Choosing pressure to set the lattice parameter a of CdO (rock salt)

Using PBE in SIESTA, I look for the pressure at which CdO (rock salt) reaches a lattice parameter a of 4.64 Å, within 0.01 Å. Runs are available at 0, 3, 6 and 12 GPa and at no other settings.

Starting at 0 GPa, I get 4.75 Å. The value so far is too high. Since pressure usually shortens the lattice parameters, I moved to 3 GPa, which gives 4.71 Å. The linear estimate from the last two runs is about 8.3 GPa. I run the closest setting, 6 GPa, and get 4.69 Å. A straight line through the last two runs reaches the target at about 13.5 GPa. The nearest available setting is 12 GPa, which gives 4.64 Å. This meets the target within the tolerance, which ends the search after four runs.